Screening crystals that contain oxygen for a target volume per atom

The task is to identify which of 14 crystals that contain oxygen has a volume per atom of 17.3 Å³, within 0.2 Å³. The volume per atom is calculated with SevenNet-l3i5 in SevenNet 0.13.0, one candidate at a time. The candidates are listed below together with their mean atomic mass, which is known beforehand.

```
candidate   structure  mean atomic mass (u)
Sc2ZnO4        spinel                    31
NaLaTiSnO6       P4mm                    42
Ba3SrZr2O8       Amm2                    58
ZrNbSi2O8       I-4m2                    31
CsLaNb2O7      P4/mmm                    52
NaZr2BiO6      P4/mmm                    51
KNbO3             R3m                    36
BaTi2PbO6        Amm2                    54
CaCdO2         P4/nmm                    46
Si2GeSnO8        Cmm2                    31
CuCrO2           R-3m                    37
AlGaPbO4           Cc                    53
InCuO2           P4mm                    53
Ag4OF            P2/m                    78
```

The choice of candidates is guided by earlier results for crystals that contain oxygen, in which a higher mean atomic mass mostly accompanies a larger volume per atom.

Sc2ZnO4 is calculated first. Its volume per atom is 12.2 Å³. This is too low, so a crystal with a higher mean atomic mass is taken next. The choice is Ba3SrZr2O8, with a mean atomic mass of 58 u, and it gives 17.2 Å³. This crystal therefore meets the target of 17.3 Å³, and the search concludes after two runs.